The density of SiO2 (rutile) should reach 4.197 g/cm³ within 0.007 g/cm³. The strain along [110] under uniaxial stress is varied to find the point. Method: PBEsol+D3(BJ), program: SIESTA 5.4.2. Calculations can be done for -2, -1, 0, +1 and +2 % and for no other settings.

The first run is at -2 %. It gives 4.334 g/cm³. Current value: too high. Since stretching a crystal usually lowers its density, the search moves toward 0 %. The run at 0 % gives 4.264 g/cm³. By a straight line through the last two results, the target lies near +1.9 %. +2 % is the closest setting available. It yields 4.195 g/cm³. This is close enough. The search is complete after three runs.